## Which of the crystals of space group R3 has the wanted band gap

The target is a band gap of 3.33 eV, within 0.10 eV. There are 11 crystals of space group R3 to choose from. Candidates are calculated one by one, using PBEsol in SIESTA. The mean atomic mass is already available for all candidates. The table gives it.

\begin{tabular}{lr}
\hline
candidate & mean atomic mass (u) \\
\hline
Mg2CdO3 & 34.84 \\
InCuSn2O6 & 51.18 \\
Al4Ni3Pt & 59.89 \\
Sc3InO6 & 34.57 \\
WMoN2 & 76.95 \\
InCuGe2O6 & 41.96 \\
HfCd2GeO6 & 57.19 \\
Co3NiSn4 & 88.79 \\
YAl2InO6 & 35.37 \\
Sc2SnPbO6 & 51.18 \\
InCuSi2O6 & 33.05 \\
\hline
\end{tabular}

For crystals of space group R3, earlier results link two properties. When the mean atomic mass is higher, the band gap is mostly smaller. The search follows this trend.

The search begins with Co3NiSn4. The band gap is 0.00 eV. That is too low. So the next crystal should have a lower mean atomic mass. The choice is InCuGe2O6, with a mean atomic mass of 41.96 u. It gives 0.00 eV. The result is below the target. A crystal with a lower mean atomic mass is needed. Sc3InO6 has a mean atomic mass of 34.57 u, and it gives 3.75 eV. A straight line through the last two results puts the target at a mean atomic mass of about 35.40 u. Among the crystals left, YAl2InO6 comes nearest, at 35.37 u. It gives 3.34 eV. This crystal meets the target of 3.33 eV. The search is complete.